At which strain along [100] under uniaxial stress does Ba2In2O5 (Ima2) attain a volume per atom of 16.764 Å³ (tolerance 0.008 Å³)? This is addressed with PBEsol calculations performed in VASP. Calculations are available only at the following settings: -2, -1, 0, +1 and +2 %.

At 0 %, the initial calculation yields 16.800 Å³. The current value is too high. Since stretching a crystal usually gives it more volume, the next run uses −2 % and gives 16.723 Å³. Taking the last two results as linear gives about −0.9 % for the target. The nearest available setting is −1 %, with 16.762 Å³. This agrees with the target within the tolerance. The search ends after three runs.